Using GPAW 26.7.0 with r2SCAN, we screen 10 crystals that contain germanium one by one for a minimum direct gap of 3.7 eV within 0.2 eV. Structures were relaxed beforehand with PBEsol.

Each candidate's mean atomic mass is available beforehand:

```
candidate            mean atomic mass (u)
GeSnO4 (I4_1md)                     42.56
Si14GeSn (P-42m)                    36.53
Ag2Ge2O3 (R-3m)                     58.43
KLi3GeO4 (P-1)                      21.84
ZnCu2GeS4 (I-42m)                   49.17
Ru4SiGe3 (R3)                       81.28
Li2GeO3 (Cmc2_1)                    22.42
Ca2HfGeO6 (P4/mmm)                  42.73
CsRbGe2Cl6 (P4/mmm)                 57.63
SiGeO4 (I4_1md)                     27.45
```

Among crystals that contain germanium, a higher mean atomic mass has mostly gone with a smaller minimum direct gap in earlier results, and this guides the search.

1. For Ag2Ge2O3, the first candidate, the minimum direct gap is 1.2 eV.
2. This is too low, so a crystal with a lower mean atomic mass follows: SiGeO4 (27.45 u), giving 3.8 eV.

This is the crystal sought, found after two runs.